### Dependence of the lattice parameter b of TaNbN2 (Cm) on the pressure

For TaNbN2 (Cm), the pressure is varied until the calculated lattice parameter b equals 3.136 Å within 0.002 Å. All runs use MACE-MPA-0 in MACE 0.3.16. Calculations are available only at the settings 0, 3, 6 and 12 GPa.

A first calculation at 0 GPa gives a value of 3.183 Å. The value so far is too high. Since pressure usually shortens the lattice parameters, the next run used 3 GPa, which gave 3.171 Å. A linear estimate from the last two results places the target near 11.7 GPa. The closest setting that can be used is 12 GPa, and it yields 3.135 Å. That result is within the tolerance, and the search is complete after three runs.